### Selecting among crystals of three elements by effective hole mass

The question here is which of 8 crystals of three elements has an effective hole mass of 1.456 mₑ, within 0.050 mₑ, with the effective hole mass calculated for one candidate at a time at the LDA+SOC level in GPAW 26.7.0. The geometries entering these calculations stem from an earlier relaxation with r2SCAN. Previous calculations have established the band gap for each candidate, and the table that follows gathers these results.

```
candidate,structure,band gap (eV)
Al2TeSe4,I4/m,1.3
KGeI3,R3m,0.9
CsGeI3,R3m,0.8
Na3BS3,C2/c,2.4
Na3BSe3,C2/c,1.9
KSnP,P6_3mc,0.7
Ga2AsP,Pmn2_1,0.9
InBN2,P-4m2,0.8
```

Among crystals of three elements, earlier results indicate that a larger band gap mostly goes together with a larger effective hole mass, which served as a guide in selecting the next candidate. KSnP is taken as the first candidate and yields 0.373 mₑ. The value lies below the target, which points to a candidate whose band gap is larger. For Na3BSe3, with 1.9 eV, the result is 1.421 mₑ. This crystal is therefore the one that was sought, and the search ended there.